A worked example: screening films with (010) faces by ionisation energy

The task is to pick, from 13 films with (010) faces, a crystal whose ionisation energy is 7.20 eV, give or take 0.10 eV. Each candidate is calculated in turn with HSE06@PBE, using GPAW 26.7.0. The atomic positions and cell shapes come from an earlier relaxation with PBEsol. For each candidate, the band gap is already known from earlier calculations. The table that follows lists them.

| candidate | crystal structure | film | band gap (eV) |
|---|---|---|---|
| Hf3Sn3S4O8(010) | – | 7 Å, S at the surface | 2.2 |
| Si2Ge3Sn(010) | Imm2 | 12.1 Å, H-capped | 1.2 |
| Li2ZnGeO4(010) | C2/m | 7.3 Å | 4.0 |
| AlBN2(010) | Pmc2_1 | 5.0 Å | 3.1 |
| AlGaS3(010) | C2/m | 3.6 Å | 2.6 |
| Sn2S3(010) | Pnma | 7.6 Å | 2.5 |
| CaCdS2O8(010) | Amm2 | 6.9 Å | 5.8 |
| Si5Ge(010) | Imm2 | 17.4 Å, H-capped | 1.4 |
| AlGa4InAs6(010) | Cm | 12.2 Å | 1.4 |
| Sr2CN2Cl2(010) | C2/m | 8.5 Å | 4.3 |
| AlGa3SbAs3(010) | Cm | 4.1 Å | 2.1 |
| Ga3As2P(010) | Imm2 | 17.8 Å | 1.5 |
| SrCl2(010) | Pnnm | 6.6 Å | 6.5 |

When we choose among the candidates, a pattern from earlier results helps. In films with (010) faces, those with a larger band gap mostly also have a higher ionisation energy.

We start with AlGa4InAs6(010), whose ionisation energy comes out as 5.36 eV. Too low. So the next pick has a larger band gap. Li2ZnGeO4(010), with 4.0 eV, gives 7.22 eV. Because this result is within the tolerance, this crystal is the one we were looking for.